# Setting the lattice parameter a of MgB2 (P6/mmm) by adjustment of the pressure

At what pressure does the lattice parameter a of MgB2 (P6/mmm) come to 3.025 Å, within a tolerance of 0.005 Å? This is settled by calculations at the PET-OMat-S level in UPET. Calculations are, however, available only at 0, 5, 10 and 20 GPa, so the answer must be drawn from these settings alone.

A first calculation at 0 GPa produces 3.079 Å. It is known that pressure usually shortens the lattice parameters. As the result obtained so far is too high, the search moves accordingly to 5 GPa, where the value is 3.049 Å. Drawing a straight line through the two most recent results, one expects the target at roughly 9.0 GPa. At 10 GPa, the nearest available setting, the value is 3.023 Å. As this is within the tolerance of the target, the search is complete, having required three runs in all.